To find the biaxial strain in its plane that brings the band gap of Sn3Se2S4 (single layer) to 1.979 eV, within a tolerance of 0.005 eV, a sequence of GLLB-SC calculations was run with GPAW 26.7.0. Structural relaxation preceded the calculations and was performed with PBEsol. Calculations are available only at 0, +0.5, +1 and +1.5 %, so the answer has to be drawn from these settings.

At +1 %, the initial calculation yields 2.046 eV. Being too high, the value calls for a second run to find the direction, and at +1.5 % this yields 2.078 eV. Drawing a straight line through the last two points suggests roughly -0.05 %, so the run is made at the nearest setting, 0 %, which yields 1.976 eV. This lies within the tolerance, and the search ended there.